Finding a crystal with a target volume per atom among crystals that contain zirconium

The task is to find which of 12 crystals that contain zirconium reaches a volume per atom of 21.228 Å³ ±0.400 Å³. Candidates are run one by one with PBEsol in VASP. For all candidates the mean atomic mass is known already:

| candidate | mean atomic mass (u) |
|---|---|
| ZrSeS (P2_13) | 67.4 |
| ZrHf5N6 (P-3m1) | 89.0 |
| Ca2Zr2Te3Se3 (Amm2) | 88.2 |
| ZrNbNi4Si4 (Cmmm) | 53.1 |
| ZrTi2VSi2Ge2 (Pmmm) | 54.9 |
| Zr2TiC3 (P-3m1) | 44.4 |
| Zr5SiN8 (F-43m) | 42.6 |
| Zr2HfTiSO7 (C2) | 46.1 |
| Zr4Hf2CS5 (P3m1) | 74.5 |
| BaZrSi2O7 (Imma) | 36.1 |
| Zr2HfMoN4 (Pmm2) | 64.1 |
| ZrCrN2 (P-3m1) | 42.8 |

Among crystals that contain zirconium, those with a higher mean atomic mass have mostly had a larger volume per atom in earlier results. That guides which candidate to try. First candidate BaZrSi2O7, result 10.736 Å³. Too low. A higher mean atomic mass should help, so the next candidate is ZrSeS, with a mean atomic mass of 67.4 u. It gives 21.497 Å³. It matches 21.228 Å³, which ends the search after two runs.